The task is to find a crystal with a maximum zone-centre phonon frequency without LO shift of 730 cm⁻¹, within 20 cm⁻¹, among 9 crystals that contain scandium. Calculations run one by one with SevenNet-l3i5 in SevenNet 0.13.0.

The following table gives the bulk modulus of each candidate. All values come from earlier calculations.

```json
[
  {"candidate": "La3ScO (Pm-3m)", "bulk modulus (GPa)": 61.6},
  {"candidate": "Sc2NbCoO6 (C2/m)", "bulk modulus (GPa)": 88.8},
  {"candidate": "ScGaO3 (C2/m)", "bulk modulus (GPa)": 144.3},
  {"candidate": "KScSn2O6 (Amm2)", "bulk modulus (GPa)": 119.2},
  {"candidate": "La2ScGaO6 (C2/m)", "bulk modulus (GPa)": 155.6},
  {"candidate": "Sc6AsN5 (P31m)", "bulk modulus (GPa)": 110.0},
  {"candidate": "LuY2ScO6 (P-6m2)", "bulk modulus (GPa)": 145.9},
  {"candidate": "Sc4AlN5 (I4/mmm)", "bulk modulus (GPa)": 207.7},
  {"candidate": "ScHf3Al12 (P4mm)", "bulk modulus (GPa)": 99.2}
]
```

Earlier results for crystals that contain scandium show a trend. Those with a higher bulk modulus mostly have a higher maximum zone-centre phonon frequency without LO shift. This guides the choice of the next candidate. Starting candidate: ScHf3Al12, with 302 cm⁻¹. Too low. So the next pick has a higher bulk modulus. Sc4AlN5, with 207.7 GPa, gives 734 cm⁻¹. This is the crystal the search was for. The search ends.